We seek the biaxial strain in the (001) plane at which PtS (P4_2/mmc) has a band gap of 0.350 eV, to within 0.004 eV, and we use PBE in VASP to find it. The calculations cover only the settings -3, -2, -1 and 0 %.

The search opens with a run at 0 %. It yields 0.359 eV. An extreme setting starts the search, and its result exceeds the target. This leaves candidates on one side only. Among them, -1 % comes next and gives 0.339 eV. The search ends without a setting inside the tolerance. The results for -1 % and 0 %, which are adjacent, bracket the target 0.350 eV. Of these, 0 % comes closest and gives 0.359 eV. Interpolating linearly between them yields about -0.5 % for the target.